For SiO2 (P3_221), the question was at which thickness of a film with (0001) faces its electron affinity would equal 4.452 eV, to within 0.010 eV. Runs with r2SCAN in VASP were made to answer it. The calculations were restricted to the settings 7.3, 9.1, 10.9 and 12.7 Å, and no other values were accessible.

The first run, at 10.9 Å, gave 4.239 eV.

Too low a value had been obtained, and with only one run the direction was unclear. At 12.7 Å, the second run gave 4.220 eV.

The change had been in the wrong direction, so 9.1 Å, on the opposite side, was tried next and gave 4.287 eV.

Since the last step had not gone far enough, the search continued in the same direction to 7.3 Å, which gave 4.448 eV.

That value was close enough to 4.452 eV, and no further runs were made. In total the search took four runs.